The target is an electron affinity of 3.7 eV, with a tolerance of 0.1 eV. There are 8 films that contain arsenic to choose from. We calculate them one at a time, with vdW-DF in SIESTA. The structures used here were not relaxed with the same method. They were relaxed beforehand with PBE. Before we start, let us look at what is known. Earlier calculations provide the band gap of each candidate. The table lists them.

| candidate | crystal structure | film | band gap (eV) |
|---|---|---|---|
| Li3As(110) | Fm-3m | 6.5 Å | 0.7 |
| Al5As2N3(100) | I-4m2 | 3.5 Å | 0.4 |
| Al3Ga2As5(100) | – | 8 Å, As at the surface | 1.4 |
| Al6Ga4As5P5(100) | – | 8 Å, P at the surface | 1.4 |
| Al6Ga4Sb5As5(100) | – | 8 Å, Sb at the surface | 0.8 |
| Ga2In3As4P(11-20) | R3m | 6.3 Å | 0.6 |
| PbSbAsO6(11-20) | P312 | 10.4 Å | 2.5 |
| AlGa4As5(010) | Cm | 8.2 Å | 1.3 |

Earlier work on films that contain arsenic gives us a hint. If the band gap is larger, the electron affinity is mostly larger as well. We follow this hint when choosing.

First we calculate PbSbAsO6(11-20). The result is 4.8 eV. The value lies above the target. The next candidate should have a smaller band gap. Al6Ga4Sb5As5(100) has 0.8 eV, and it gives 3.8 eV. Here we have found the crystal we were looking for. No more candidates need checking.